## Finding the share of Cd replaced by Zn at which K2Cd2O3 (P2_1/c) attains a chosen volume per atom

Using MACE-MPA-0 in MACE, I searched for the share of Cd replaced by Zn at which the calculated volume per atom of K2Cd2O3 (P2_1/c) equals 18.3 Å³ to within 0.2 Å³. Calculations can be carried out only at the following settings: 0, 25, 75 and 100 %.

My first run used 0 % and gave a value of 19.3 Å³. Starting from an extreme setting gave a value that was too high. With every remaining setting on one side, 75 % was tried next, and the result was 16.6 Å³.

A straight line through the last two runs reaches the target at about 28 %. The nearest available setting is 25 %, which gave 18.4 Å³. This lies within the tolerance around the target of 18.3 Å³, so I ended the search after three runs.